# Finding the biaxial strain in the (11-20) plane that gives HfZnO3 (R3c) a desired in-plane stress

Calculations with SevenNet-l3i5 in SevenNet 0.13.0 are used to determine the biaxial strain in the (11-20) plane at which HfZnO3 (R3c) reaches an in-plane stress of 2.7 GPa, allowing a deviation of 0.5 GPa. Calculations are available only at -2, -1, +1 and +2 %, so the answer can be given only in terms of these settings.

The first run, at −2 %, gives −5.3 GPa. The value obtained so far is too low, and since more stretching needs more tensile stress, the next run was placed at +1 %, which gave 2.4 GPa. No further calculation is required, as this result already lies within the tolerance.